Target: density of YSc2N3 (I4/mmm) equal to 4.83 g/cm³ ± 0.01 g/cm³, varying the biaxial strain in the (001) plane. Method: PBEsol, run in Quantum ESPRESSO. Only the settings 0, +0.8, +1.6 and +2.4 % can be computed.

The first run, at +0.8 %, gives 4.91 g/cm³. It is known that stretching a crystal usually lowers its density. With the present value too high, the next run uses +1.6 % and gives 4.85 g/cm³. Right direction, insufficient step. Next run at +2.4 %: 4.80 g/cm³. No available setting meets the tolerance. The target 4.83 g/cm³ lies between the results for +1.6 % and +2.4 %, which are neighbouring settings, but neither result is close enough. The closer of the two is +1.6 %, with 4.85 g/cm³. Linear interpolation between the two results reaches the target at about +1.92 %.